Search over strain along [001] under uniaxial stress for a target volume per atom in Mg3MnO4 (C2/m)

This section determines the strain along [001] under uniaxial stress that gives Mg3MnO4 (C2/m) a volume per atom of 9.68 Å³, within 0.01 Å³, from PBEsol calculations in the unnamed code. The available settings are limited to -1.5, -0.75, 0, +0.75 and +1.5 %.

A first run at +1.5 % gives a value of 9.76 Å³.

We know that stretching a crystal usually gives it more volume. As the present value is too high, the search continues with 0 % and obtains 9.68 Å³. This satisfies the tolerance, and the search concludes.